**Picking out a crystal of wanted elastic constant C11 from crystals that contain indium**

Target: an elastic constant C11 of 91.16 GPa, within 10.00 GPa, from a pool of 10 crystals that contain indium. Each run covers one candidate, using PBEsol in the unnamed code.

Known values of the formation energy, taken from earlier calculations, are given for all candidates in the table.

```
candidate             formation energy (eV/atom)
In7Sb2As4P (R3m)                          -0.132
In2Ni6C (Fm-3m)                           -0.160
TiInN2 (P4/mmm)                           -0.547
In4Sb3As (P-43m)                          -0.091
In2Au (antifluorite)                      -0.251
BaInBO3F2 (P-62c)                         -2.708
InAuTe2 (I-42d)                           -0.170
YSc2In2N5 (R-3m)                          -1.089
Ti12GaIn2Sn (P-6m2)                       -0.261
InGe (zinc blende)                         0.306
```

Earlier results for crystals that contain indium show that those with a higher formation energy mostly have a lower elastic constant C11. This guides the choice of candidates. Starting from InGe, the calculated elastic constant C11 is 42.35 GPa. With the result too low, we turn to In4Sb3As, which has a lower formation energy (-0.091 eV/atom). Result: 64.32 GPa. The linear estimate from the last two results is a formation energy of about -0.576 eV/atom. TiInN2, with -0.547 eV/atom, is nearest among those left and gives 413.62 GPa. A linear estimate based on the last two results gives a formation energy of about -0.126 eV/atom. Of the remaining crystals, In7Sb2As4P is closest at -0.132 eV/atom, and its result is 86.56 GPa. With this result, the crystal that was looked for is found after four runs.